At which pressure does CrI3 (BiI3 type) have a band gap of 0.68 eV? We accept a deviation of 0.02 eV. The calculations use PBEsol in the unnamed code. Only the settings 0, 0.3, 0.7, 1.5, 3, 5 and 7 GPa can be used for the runs.

The search starts at 0 GPa, with a result of 0.94 eV.

The first setting was at the edge of the range. Its result is too high. The remaining settings all lie on one side of it. Next comes 1.5 GPa, which gives 0.81 eV.

From the last two runs, a straight line points to about 3.00 GPa. We use 3 GPa, the nearest available setting. The result is 0.69 eV.

This lies within the tolerance. The search took three runs.

The following table gives each run from the steps above, in the order they were made.

| pressure (GPa) | band gap (eV) |
|---|---|
| 0 | 0.94 |
| 1.5 | 0.81 |
| 3 | 0.69 |